The aim is to find, among 13 crystals that contain palladium, one with a formation energy of −0.3826 eV/atom, within 0.0200 eV/atom. Candidates are calculated one after the other with MACE-MPA-0 in MACE.

From earlier calculations, the volume per atom is known for each candidate. The values are:

```
candidate          volume per atom (Å³)
AgAuPdSn (R-3m)                   18.39
TaPd3 (I4/mmm)                    15.54
CuAgPdSn (Pmn2_1)                 16.63
V3Zn8Pd (P4/mmm)                  14.30
PdRh3 (Imm2)                      14.39
Au3Pd3Sb2 (R-3m)                  18.72
RbLaPdO3 (Imm2)                   16.42
In2Ni3Pd (P-6m2)                  16.68
Ni3Pd (Fm-3m)                     12.20
Pd3Pt3Si2 (Pmmm)                  14.64
Cu2AuPdSn2 (I4mm)                 18.07
Ni2Pd2Pt3 (R3m)                   14.48
CoNiPd2 (P3m1)                    13.41
```

The choice of the next candidate follows a trend from earlier results for crystals that contain palladium: where the volume per atom is larger, the formation energy is mostly lower.

Run 1: TaPd3, with a formation energy of −0.4890 eV/atom.

The result falls short of the target. Next comes Ni2Pd2Pt3, whose volume per atom is smaller at 14.48 Å³. Result: 0.0167 eV/atom.

A straight line through the two latest results gives a volume per atom of about 15.32 Å³. Pd3Pt3Si2 comes nearest with 14.64 Å³, and its result is −0.3815 eV/atom.

With this result inside the tolerance, the crystal is identified and the search is complete after three runs.